**How the biaxial strain in the (100) plane can bring Sr2HfTiO6 (Amm2) to a wanted volume per atom**

In this section I look for the biaxial strain in the (100) plane that brings the volume per atom of Sr2HfTiO6 (Amm2) to 12.6 Å³, within 0.1 Å³, with calculations done in the unnamed plane-wave code at the r2SCAN level. Only the settings -3, -1.5, 0, +1.5 and +3 % were available for the runs.

Starting at 0 %, the calculation returns 13.1 Å³. Physics gives a clear hint here: stretching a crystal usually gives it more volume. With the value too high, the next setting to try was -3 %, and it produced 12.6 Å³. As this falls within the allowed deviation from 12.6 Å³, the search stopped here, having taken two runs in total.